Among 11 crystals that contain tellurium, we look for a volume per atom of 19.40 Å³, allowing a tolerance of 0.60 Å³. The volume per atom is computed with LDA in VASP, one candidate at a time. As a guide, the known values of the mean atomic mass are listed below for each candidate.

```
candidate   structure  mean atomic mass (u)
VWTe2SeS         P3m1                 100.2
Bi4Te3S3         Immm                 131.5
Cd3HgTe3Se        R3m                 124.9
Cd6TeSe3S2       P3m1                  91.9
TlTe           I4/mcm                 166.0
Zr2TeSO2         P2_1                  62.4
BeHg4Te5         Imm2                 144.9
InTe              R3m                 121.2
AlCuTe2         I-42d                  86.4
Li4TeSeO6          P1                  27.5
Zn3Te2Se         P3m1                  88.4
```

Earlier results for crystals that contain tellurium show that those with a higher mean atomic mass mostly have a larger volume per atom. This tendency guides the choice among the candidates. For Cd6TeSe3S2, the first candidate, the volume per atom comes out as 27.11 Å³. This is too high, so a crystal with a lower mean atomic mass comes next: Zr2TeSO2, whose mean atomic mass is 62.4 u. It gives 16.38 Å³. A straight line through the last two results puts the target at a mean atomic mass of about 70.7 u. Of the crystals left, AlCuTe2 comes nearest, with 86.4 u, and gives 26.28 Å³. For the wanted crystal, the guiding rule and the computed results point to a mean atomic mass in the range from 62.4 u to 86.4 u. None of the candidates not yet tried lies within that range, and so the search stops after the three runs. The nearest value we obtained was 16.38 Å³, for Zr2TeSO2.